# Looking through films that contain oxygen for the right electron affinity

The search ran over 12 films that contain oxygen, looking for an electron affinity of 4.57 eV within 0.10 eV. Candidates were calculated one after another with LDA in Quantum ESPRESSO. Here is the band gap for each candidate, as known from earlier calculations.

```
candidate        crystal structure                   film  band gap (eV)
LaTaO4(001)                 P2_1/c                  7.6 Å          4.009
Ta2O5(010)                    Cmmm                 12.9 Å          0.898
CaHfO2F2(11-20)                R3m                  7.3 Å          4.726
ZnCdO2(11-20)                  R3m                  6.6 Å          0.865
SiGeN2O(010)                    Cc                  5.6 Å          2.018
RbScO2(11-20)                 R-3m                  8.0 Å          2.367
Ag6SO2(111)                      –  8 Å, S at the surface          1.013
Al2O3(001)                    C2/m                 21.7 Å          3.007
ZrHfO4(010)                     Pc                 15.0 Å          3.539
GaInO3(10-10)             P6_3/mmc                 11.4 Å          1.164
SiGeO4(001)                P-42_1m                 11.1 Å          1.099
Li2HfO3(100)                  C2/m                 18.7 Å          4.144
```

The choice was guided by earlier results for films that contain oxygen, where those with a larger band gap mostly had a smaller electron affinity.

Our first calculation was for Al2O3(001) and gave an electron affinity of 3.88 eV. With the result below the target, we chose RbScO2(11-20), which had a smaller band gap at 2.367 eV, and got 1.36 eV. This time the rule of thumb failed. RbScO2(11-20) took us further from the target, so the band gap was not all that counted. We kept going. Since the result was below the target, we moved to a smaller band gap and took ZnCdO2(11-20) (0.865 eV), which gave 5.17 eV. We drew a straight line through the last two points, which hit the target at a band gap of about 1.102 eV. The closest remaining candidate was SiGeO4(001) (1.099 eV), and it came out at 5.53 eV. For SiGeO4(001) the value went the wrong way, which showed that band gap did not tell the whole story. The search continued. Since the result was above the target, we moved to a larger band gap and took SiGeN2O(010) (2.018 eV), which gave 4.60 eV. So this was the crystal we had been looking for.